We want to know at which strain along [010] under uniaxial stress the band gap of InAlN2 (Pna2_1) comes to 2.067 eV, allowing a deviation of 0.003 eV. Calculations with r2SCAN in GPAW give the answer. The set of allowed settings is limited to -1, 0, +1 and +2 %.

As a starting point, we take 0 %. The result is 2.058 eV. We are below the target, but one run cannot tell us the direction. A second run at +1 % gives 2.019 eV. This took us further from the target. A run on the other side, at -1 %, yields 2.065 eV. After three runs, we have our answer: at -1 %, the value is 2.065 eV.